# Selection by elastic constant C11 from crystals that contain zirconium

Which of 11 crystals that contain zirconium has an elastic constant C11 of 150.89 GPa, within 10.00 GPa? Elastic constant C11 is calculated for one candidate at a time with MACE-MPA-0+D3(BJ) in MACE. The table lists the volume per atom of every candidate, taken from earlier calculations.

| candidate | volume per atom (Å³) |
|---|---|
| ZrNiSn (half-Heusler) | 18.790 |
| ZrAl2PbO6 (P4/mmm) | 10.307 |
| Sr2ZrPdO6 (Fm-3m) | 13.283 |
| Ba2ZrPdO6 (Fm-3m) | 14.073 |
| Ba2ZrPbO6 (Fm-3m) | 15.628 |
| PbZrO3 (cubic perovskite) | 14.657 |
| ZrCdAu6S6 (R3) | 23.217 |
| Zr2GeSnO8 (I-42m) | 11.091 |
| ZrHfGe2O8 (I-4) | 10.546 |
| BaZr2PbO6 (Fm-3m) | 14.907 |
| Zr3Si3N8 (P-6) | 13.130 |

For crystals that contain zirconium, earlier results indicate that the elastic constant C11 is mostly lower where the volume per atom is larger. Candidates are selected accordingly. The first candidate is Ba2ZrPdO6. Its elastic constant C11 is 255.06 GPa. Above target. A candidate with a larger volume per atom is taken: ZrNiSn, volume per atom = 18.790 Å³, giving 243.91 GPa. Too high. Next candidate with a larger volume per atom: ZrCdAu6S6 (23.217 Å³), result 46.51 GPa. The search ended without a match. Based on the results so far and the rule that guided the search, the wanted crystal should have a volume per atom between 18.790 Å³ and 23.217 Å³. None of the untried candidates lies in that range. The closest result was that of ZrNiSn, at 243.91 GPa.